The transverse strain of Ta3Si (Pm-3n) was to be brought to 0.9 %, within 0.1 %, by choosing the strain along [110] under uniaxial stress. Each run used PET-OMat-S in UPET. Runs were possible only at -3, -1.5, +1.5 and +3 %.

The search started at +3 %, which gave −0.9 %. It is known that a crystal that is stretched in one direction usually shrinks across it. Because the current value was too low, −1.5 % was chosen next. It gave 0.5 %. From a straight line through the last two points, the target lay at about −2.8 %. A run at the nearest available setting, −3 %, returned 1.0 %. That met the target of 0.9 % within the tolerance, which closed the search.